This search determines the share of Al replaced by Ga that brings the band gap of InAlN2 (P3m1) to 1.748 eV (tolerance 0.030 eV). Each run is an r2SCANh calculation in VASP 6.6.1. Crystal structures were taken from earlier LDA relaxations. Runs are available only at 0, 33.3, 66.7 and 100 %.

A first calculation at 100 % yields 1.476 eV.

A run at one limit of the range gave a value that is too low. The search can only move inward from there. Next comes 33.3 %, with a result of 1.981 eV.

A linear estimate from the last two runs puts the target near 64 %. The closest setting available is 66.7 %, and it yields 1.755 eV.

The result matches the target of 1.748 eV within the tolerance, so the search stops after three runs.

All runs are collected in the following table, in the order of calculation.

```
share replaced (%)	band gap (eV)
100	1.476
33.3	1.981
66.7	1.755
```